# Selecting from films that contain oxygen by electron affinity

We search 12 films that contain oxygen for an electron affinity of 3.23 eV, within 0.10 eV, calculating one candidate at a time with HSEsol in the unnamed plane-wave code. The calculations use crystal structures that had already been relaxed with another method, PBEsol. From earlier calculations, the band gap of each candidate is already known, and the values are listed below.

| candidate | crystal structure | film | band gap (eV) |
|---|---|---|---|
| SiGeN2O(100) | P2_1 | 19.2 Å | 4.527 |
| ZrO2(001) | Pnma | 19.4 Å | 5.364 |
| ZnO(100) | – | 11 Å, Zn at the surface | 2.583 |
| ZrTiPb2O6(010) | Amm2 | 4.0 Å | 2.479 |
| NiWO4(001) | P2/c | 7.3 Å | 3.097 |
| Ba6Sn3Pb3Se4O14(100) | – | 9 Å, Se at the surface | 0.627 |
| InAgO2(11-20) | R-3m | 6.6 Å | 1.745 |
| MgZn3O4(11-20) | R3m | 4.8 Å | 3.396 |
| MgO(001) | rock salt | 12.6 Å | 5.084 |
| BaSrZn2S2O2(010) | Amm2 | 5.8 Å | 3.171 |
| CuScO2(11-20) | P6_3/mmc | 4.8 Å | 3.226 |
| NbAlO4(010) | Pnc2 | 9.2 Å | 4.302 |

Earlier results for films that contain oxygen show that those with a larger band gap mostly have a smaller electron affinity, and we use this to guide the choice of the next candidate. For the first candidate, Ba6Sn3Pb3Se4O14(100), the calculation gives 6.27 eV. The value is too high. A larger band gap should help, so we take CuScO2(11-20), whose band gap is 3.226 eV, and obtain 1.59 eV. Taking the last two results as points on a straight line places the target at a band gap near 2.315 eV. With 2.479 eV, ZrTiPb2O6(010) is the nearest remaining candidate. It gives 3.27 eV. We have therefore found the crystal in question and can stop here.